We sought the pressure at which the volume per atom of YGeSbS4 (I-4m2) reached 22.8 Å³ to within 0.1 Å³, using PET-MAD-S 1.6 calculations in UPET 0.3.1. Runs were possible only at 0, 1, 2 and 3 GPa.

We started at 0 GPa, which gave 23.4 Å³. The value was too high. Since pressure lowers the volume per atom, the next run used 1 GPa, which gave 23.0 Å³. The change was in the right direction but too small, so we went on to 3 GPa, which gave 22.4 Å³. Following a straight line through the previous two runs to about 1.7 GPa, we ran at the nearest setting, 2 GPa, and obtained 22.7 Å³. The value was within the tolerance, which ended the search.